## Finding the biaxial strain in the (0001) plane that sets the in-plane stress of BP (P-6m2)

This search looks for the biaxial strain in the (0001) plane at which the in-plane stress of BP (P-6m2) comes to 9.9 GPa, within 1.0 GPa. Each run uses rev-vdW-DF2 in VASP 6.6.1. Only the values -2, -1, +1 and +2 % can be sampled in the calculations.

The starting point is +1 %. It gives 4.9 GPa.

The last value was too low. It is known that more stretching needs more tensile stress. This points to +2 % as the next setting. The run gave 9.3 GPa. The target is reached at +2 %, where the value is 9.3 GPa. This took two runs.